The aim here is to find the strain along [100] under uniaxial stress at which NiWSe4 (P2/c) has a volume per atom of 18.53 Å³, give or take 0.01 Å³. Each run uses PBEsol in the unnamed code. For this, the options are -1.5, -0.75, 0, +0.75 and +1.5 %, with nothing outside that list.

At 0 %, the first result is 18.46 Å³.

The current value is too low. It is known that stretching a crystal usually gives it more volume, so +0.75 % is the sensible next setting. It gives 18.49 Å³.

By a linear estimate from the last two points, the target sits at about +1.75 %. The run at +1.5 %, the closest available, gives 18.53 Å³.

That falls within tolerance, which finishes the search in three runs.